Out of 13 crystals of space group R-3m, which has a density of 8.04 g/cm³, within 0.40 g/cm³? I computed candidates one after another with LDA in the unnamed code. Candidates and their known mean atomic mass:

| candidate | mean atomic mass (u) |
|---|---|
| Bi2Te3 | 160.15 |
| CoO | 37.47 |
| B | 10.81 |
| Ti3Zn | 52.25 |
| Sn | 118.71 |
| GaGeTe | 89.98 |
| Ti8C5 | 34.08 |
| TaCd | 146.68 |
| Hf3N2 | 112.70 |
| CaC2 | 21.37 |
| Te | 127.60 |
| MgIn2N2 | 56.39 |
| NiO2 | 30.23 |

Earlier results for crystals of space group R-3m show that a higher mean atomic mass mostly goes with a higher density, which guides the choice here. Starting with MgIn2N2: 6.70 g/cm³. Fell short. Next, GaGeTe, whose mean atomic mass is higher at 89.98 u, gives 5.64 g/cm³. That went against the rule of thumb: GaGeTe is further from the target, so more than the mean atomic mass matters. As the value fell short of the target, Sn, whose mean atomic mass is higher at 118.71 u, was calculated next and gave 6.64 g/cm³. A linear estimate from the last two points gives a mean atomic mass of about 158.93 u. Bi2Te3 (160.15 u) is nearest and gives 8.13 g/cm³. It matches 8.04 g/cm³, which ends the search after four runs.